In this exercise, the share of S replaced by Te is varied until the lattice parameter a of CdS (zinc blende) lies within 0.0300 Å of 6.4143 Å. The lattice parameter a is calculated with PET-OMAD-S+D3(BJ) in UPET. You may choose from 0, 25, 50, 75 and 100 %, and no other settings are possible.

The first run, at 50 %, gives 6.0891 Å.
The value is too low. One run alone does not tell the direction, so we try 0 % next and get 5.7715 Å.
Wrong direction. On the other side, at 100 %, the result is 6.4126 Å.
Since this is within the tolerance, no further runs are needed. In total the search took three runs.